We want to find the biaxial strain in the (100) plane at which the volume per atom of HfTi2CN2 (Immm) comes to 10.04 Å³, to within 0.02 Å³, and use PBEsol calculations in VASP for this purpose. It is worth keeping in mind that the runs are limited to a fixed set of settings, namely -2.4, -1.6, -0.8 and 0 %.

At 0 %, the starting point, the result is 10.29 Å³.

As stretching a crystal usually gives it more volume, and the present value is too high, the search moves towards −1.6 %. With this setting we obtain 10.05 Å³. This agrees with the target within the tolerance, which concludes the search.